### Finding the biaxial strain in the (0001) plane at which SiC (P6_3mc) reaches a target band gap

Which biaxial strain in the (0001) plane gives SiC (P6_3mc) a band gap of 2.776 eV, within 0.020 eV? Runs with HSE06@PBE in GPAW 26.7.0 are carried out until this is settled. All structures were first relaxed with PBEsol, and the calculations were then performed on them. The setup permits calculations at 0, +1.5, +3 and +4.5 %, and no other values can be chosen.

Starting at 0 %, the value comes out as 2.970 eV.

An initial value above the target, obtained at the limit of the range, left settings on only one side to try. Next was +3 %: 2.765 eV.

This agrees with the target of 2.776 eV within the tolerance, which concludes the search after two runs.

An interpolation between the runs places the exact value of 2.776 eV at about +2.84 %.